### A wanted formation energy within a set of crystals of three elements

The task is to find, among 11 crystals of three elements, one whose formation energy is -3.4520 eV/atom to within 0.0600 eV/atom. Each candidate is calculated in turn with r2SCAN in VASP. The following table gives the mean nearest-neighbour distance for each candidate, as obtained in earlier calculations.

| candidate | structure | mean nearest-neighbour distance (Å) |
|---|---|---|
| Hf4CN | Cmmm | 2.2437 |
| ZrNb5C6 | C2/m | 2.2375 |
| CaTiO3 | R-3 | 1.9690 |
| Zr3TiC4 | Pm-3m | 2.3172 |
| BiFeO3 | R3c | 2.0113 |
| Cd2TeSe | P4/mmm | 2.9516 |
| Zn2CdO3 | P3m1 | 1.9966 |
| ZrHfN2 | R-3m | 2.2542 |
| Cr3NiSb4 | P-3m1 | 2.7102 |
| Al5As3P2 | R3m | 2.4034 |
| Ti5MoN6 | C2/m | 2.0968 |

Among crystals of three elements, a larger mean nearest-neighbour distance has mostly gone with a higher formation energy in earlier results. This tells us where to look first.

For ZrHfN2, our first candidate, the calculation gives -2.0027 eV/atom.

To bring the result down, we pick a crystal with a smaller mean nearest-neighbour distance, namely Zn2CdO3 at 1.9966 Å. The calculation gives -1.4473 eV/atom.

This is a reminder that mean nearest-neighbour distance is only a guide. The result for Zn2CdO3 went the wrong way, and the search goes on. Since we are above the target, we move to a smaller mean nearest-neighbour distance. The candidate is CaTiO3 (1.9690 Å), and it gives -3.4350 eV/atom.

This crystal is the one we were looking for, since its result lies within the tolerance of the target.